Goal: a work function of 4.723 eV, within 0.030 eV. Candidates: 15 films that contain tin. Method: PBEsol in the unnamed plane-wave code, one candidate per run. We already have the mean nearest-neighbour distance of each candidate from earlier calculations. They are listed below.

```
candidate         crystal structure                     film  mean nearest-neighbour distance (Å)
In3Au2Sn(10-11)                R-3m                    4.0 Å                                 2.78
SnPb3(0001)                P6_3/mmc                   11.3 Å                                 3.28
RuSn2(100)                   I4/mcm                   15.9 Å                                 2.70
Al2Sn(11-20)                 P6_222                   11.2 Å                                 2.84
SiGe3SnPb2C(010)               Amm2                   12.4 Å                                 2.36
Si2Sn3Sb5(100)                    –  15 Å, Si at the surface                                 2.88
PdPt2Sn6(10-10)               P-3m1                    7.9 Å                                 2.70
Ti4GaSn(10-10)                    –   8 Å, Sn at the surface                                 2.59
SnBi(001)                         –  10 Å, Sn at the surface                                 3.08
CuAg2Sn(100)                 P2_1/m                    4.9 Å                                 2.68
Rh2Sn(010)                     Pnma                    4.2 Å                                 2.64
Si2GeSnC2(100)                 Imm2                    6.2 Å                                 1.99
MnNi2Sn(110)                Heusler                    4.2 Å                                 2.48
MgNi2Sn(110)                Heusler                   10.8 Å                                 2.58
InSn(010)                      C2/m                    8.4 Å                                 3.21
```

Among films that contain tin, earlier results link mean nearest-neighbour distance and work function. A larger mean nearest-neighbour distance mostly means a smaller work function. We pick candidates on that basis. We begin with MgNi2Sn(110) and get 4.233 eV. The result is below the target. We pick a crystal with a smaller mean nearest-neighbour distance. This is Si2GeSnC2(100), at 1.99 Å. It gives 4.731 eV. Result: Si2GeSnC2(100), with 4.731 eV. This is close enough to 4.723 eV. In total, two runs were made.